The aim here is to find the biaxial strain in the (0001) plane at which Fe3CoNiPt (P3m1) attains a mean nearest-neighbour distance of 2.3570 Å, to within 0.0020 Å. The answer comes from calculations with LDA, run in VASP. Calculations are available only at the following settings: -2.25, -1.5, -0.75 and 0 %.

At 0 %, the starting point, the calculation returns 2.3640 Å. It is well established that stretching a crystal usually moves its atoms apart. As the current result was too high, the setting −1.5 % was the sensible next choice, and it returned 2.3446 Å.

A straight line through the last two runs reaches the target at about −0.54 %. The nearest available setting is −0.75 %, which gives 2.3561 Å. That is close enough to the target of 2.3570 Å, so the search stops after three runs.